To find which of 12 crystals of space group Pmma reaches a band gap on the k-point mesh of 0.4 eV within 0.1 eV, we ran PBE+U calculations in VASP, one candidate at a time. Zero stands for any gap under 0.1 eV.

The table below gives the known mean atomic mass of each candidate.

```
candidate,mean atomic mass (u)
BaDyFe2O5,54.6
KV2InF10,31.8
GdIn4Pt,135.3
RbIn2FeF10,40.1
SrSmNi2O5,48.4
RbCr3F10,30.8
KCrIn2F10,36.5
RbMn3F10,31.4
Li4EuPt,62.5
RbScCo2F10,31.3
BaNdFe2O5,52.6
MnPdO3,41.9
```

For crystals of space group Pmma, earlier results indicated that the band gap on the k-point mesh is mostly smaller where the mean atomic mass is higher. The choice was guided by this.

1. A first calculation for SrSmNi2O5 gave 0.0 eV.
2. The result fell short of the target, so we went to RbIn2FeF10, whose mean atomic mass of 40.1 u is lower. It gave 3.7 eV.
3. This was too high, so a crystal with a higher mean atomic mass came next: MnPdO3, whose mean atomic mass is 41.9 u. It gave 0.4 eV.

The result was within the tolerance, and the search ended with this crystal.